The task is set for Sc2AsTe (R-3m). At which share of Sc replaced by Y does its mean nearest-neighbour distance come to 2.809 Å, within 0.007 Å? Calculations with HSE06 in the unnamed plane-wave code are used to answer this. Only the settings 0, 33.3, 50, 83.3 and 100 % are available for runs.

First, 33.3 % is tried. It gives 2.789 Å. The value is too low. Which way to go cannot be told from one run. A second run at 83.3 % gives 2.868 Å. A straight line through the last two results points to about 46 %. The closest available setting, 50 %, gives 2.807 Å. The tolerance is met, so no further runs are needed.